The task is to find the strain along [0001] under uniaxial stress at which W4MoN5 (P-6m2) has a uniaxial stress of −3.67 GPa, to within 0.60 GPa. I use PBEsol in VASP for the runs. Calculations can be run at -1, -0.5, +0.5 and +1 %, but not at values in between or beyond these.

At +0.5 %, the first calculation yields 2.69 GPa.

At this point the result was too high. It is known that more stretching needs more tensile stress, so the next run used −1 % and gave −5.42 GPa.

A straight line through the last two runs reaches the target at about −0.68 %. The nearest available setting is −0.5 %, which gives −2.47 GPa.

This search found no setting within the tolerance. The target, −3.67 GPa, lies between the results of the neighbours −1 % and −0.5 %. I keep −0.5 % as the closest, with −2.47 GPa, and a linear estimate between the two gives about −0.70 %.